I want the strain along [100] under uniaxial stress at which CdSnS2 (P4/mmm) has a mean nearest-neighbour distance of 2.804 Å, to within 0.001 Å. To find it, I run r2SCAN calculations in GPAW 26.7.0. For the calculations, I am limited to 0, +1, +2 and +3 %.

At 0 % I obtain 2.806 Å.

Starting from the extreme setting gave a value that is too high, so I move inward to +1 %. The result is 2.803 Å.

The result lies within the tolerance, and I end the search.